### Finding a target defect formation energy among titanium vacancies

Which of 13 titanium vacancies has a defect formation energy of 5.84 eV, within 0.50 eV? The defect formation energy is calculated with PBEsol in VASP, one candidate at a time.

Earlier calculations give the following values of outward shift of the neighbours for the candidates.

```
candidate  crystal structure                                                                 defect  mean outward shift of neighbours (Å)
TiO2                P4_2/mnm  Ti vacancy, −1.2% biaxial strain in the (001) plane, cell of 23 atoms                                 0.156
HfTi2                  P-3m1                   Ti vacancy (next to 3 Hf and 9 Ti), cell of 23 atoms                                -0.039
MgTi4O8                 R-3m                             Ti vacancy (site 1 of 2), cell of 25 atoms                                 0.106
TiAs                P6_3/mmc                                           Ti vacancy, cell of 31 atoms                                -0.103
BaTi2PbO6               P4mm                                           Ti vacancy, cell of 29 atoms                                 0.244
TiRh3             Cu3Au type                                           Ti vacancy, cell of 31 atoms                                -0.025
TiCo2            cubic Laves                                           Ti vacancy, cell of 23 atoms                                -0.036
TiIrO4                  Cmmm                                           Ti vacancy, cell of 23 atoms                                 0.153
Ti4BS2N                P-3m1                             Ti vacancy (6-fold site), cell of 31 atoms                                -0.031
Ti2NbCo8W               Pmm2            Ti vacancy (next to 12 Co, 2 Nb and 2 Ti), cell of 23 atoms                                -0.025
Ti2CN                 P4/mmm                     Ti vacancy (next to 2 C and 4 N), cell of 31 atoms                                 0.068
HfTi3N4               P4/mmm                             Ti vacancy (site 1 of 2), cell of 31 atoms                                 0.072
TiSiO4                 F-43m                                           Ti vacancy, cell of 23 atoms                                 0.131
```

Earlier results for titanium vacancies show that those with a larger outward shift of the neighbours mostly have a higher defect formation energy. This guides the choice of the next candidate.

1. For the Ti vacancy in TiAs, the first candidate, the result is 0.62 eV.
2. The value falls short, so the next choice is the Ti vacancy in TiRh3, with a larger outward shift of the neighbours of -0.025 Å. It comes out at 5.12 eV.
3. The result is too low. We move to a crystal with a larger outward shift of the neighbours, the Ti vacancy in Ti2CN (0.068 Å), which gives 5.68 eV.

So this crystal meets the target 5.84 eV, and no further candidates need to be checked.